The aim is to find, among 8 crystals of space group P4_2/mmc, one with a density of 6.11 g/cm³, within 0.10 g/cm³. Candidates are calculated one at a time with PBEsol in VASP.

The table lists the mean atomic mass of each candidate, which is already known.

| candidate | mean atomic mass (u) |
|---|---|
| ScCoC | 39 |
| CuO | 40 |
| TiO | 32 |
| ZrH | 46 |
| TiH | 24 |
| AgO | 62 |
| CdSe | 96 |
| PtS | 114 |

Earlier results for crystals of space group P4_2/mmc show that those with a higher mean atomic mass mostly have a higher density, and this guides the choice. The first candidate is AgO, with a density of 7.22 g/cm³. ZrH follows, as its mean atomic mass of 46 u is lower and the last result was too high. The result is 6.03 g/cm³. This is within the tolerance of the target, so this crystal is the one sought.